### Screening crystals that contain indium for a wanted minimum direct gap

Goal: a minimum direct gap of 2.981 eV ± 0.100 eV among 13 crystals that contain indium. Candidates are calculated one by one (mBJ, VASP 6.6.1). Before these calculations, the structures were relaxed using PBEsol.

The mean atomic mass, already known, is listed for each candidate:

| candidate | structure | mean atomic mass (u) |
|---|---|---|
| Sc5AlIn2N8 | P2 | 37.09 |
| Cs2InAgCl6 | Fm-3m | 70.12 |
| GaInN2 | R-3m | 53.14 |
| Zn2Al3InO8 | R-3m | 32.47 |
| AlGa2In3N6 | P31m | 49.58 |
| InAlN2 | P3m1 | 42.45 |
| In2SiGeO7 | Cm | 40.21 |
| InHF2 | P4/mmm | 38.46 |
| ScZn3InO6 | R3m | 41.08 |
| LiInTe2 | R3m | 94.24 |
| YScInN3 | P3m1 | 48.45 |
| Al2Ga2InN5 | R3m | 37.83 |
| Zn3In2GeO8 | Cm | 44.74 |

Guide: for crystals that contain indium, earlier results show a smaller minimum direct gap mostly where the mean atomic mass is higher.

The first candidate is InHF2, with a minimum direct gap of 6.051 eV. Too high, hence Cs2InAgCl6, with mean atomic mass 70.12 u, which is higher. It gives 2.271 eV. Too low, hence GaInN2, with mean atomic mass 53.14 u, which is lower. It gives 2.104 eV. The rule of thumb fails for GaInN2: its result is further from the target. Mean atomic mass does not settle it, so the search continues. To bring the result up, InAlN2 was taken next, as its mean atomic mass of 42.45 u is lower. It gave 1.544 eV. InAlN2 moves away from the target, so mean atomic mass is not the only factor. Continuing. Since the value falls short of the target, In2SiGeO7 comes next, with a lower mean atomic mass of 40.21 u. It gives 4.819 eV. Too high. Next is ScZn3InO6, whose mean atomic mass is higher (41.08 u). Result: 3.013 eV. This matches 2.981 eV within the tolerance, so this crystal is the one looked for.